What share of Se replaced by Te gives In2Cu2Se3S (C2) a mean nearest-neighbour distance of 2.46 Å, within 0.01 Å? PET-MAD-S 1.6 calculations in UPET provide the answer. Calculations are available only at 0, 33.3, 66.7 and 100 %.

The search starts at 66.7 %, which gives 2.44 Å. A second run is needed to find the direction, as the value is too low. At 33.3 % it gives 2.42 Å. The last step went the wrong way, so the next run is at 100 %, on the other side. It gives 2.47 Å. This is within the tolerance, so the search ends after three runs.